At which shear strain between [1-100] and [11-20] does the mean nearest-neighbour distance of MoSe2 (P6_3/mmc) hit 2.504 Å, within 0.001 Å? We find out by running PBE+D3(BJ) calculations in VASP. The choice is restricted to the settings we can actually run, which are 0, +2.25, +4.5 and +6.75 %.

The first run, at +2.25 %, gives 2.520 Å. Since the result is too high and a single run gives no direction, we add a run at +4.5 %, which gives 2.512 Å. From the last two runs, a linear estimate lands at about +6.8 %. The closest setting we can use is +6.75 %. Result: 2.504 Å. Close enough to the target of 2.504 Å, so we are done after three runs.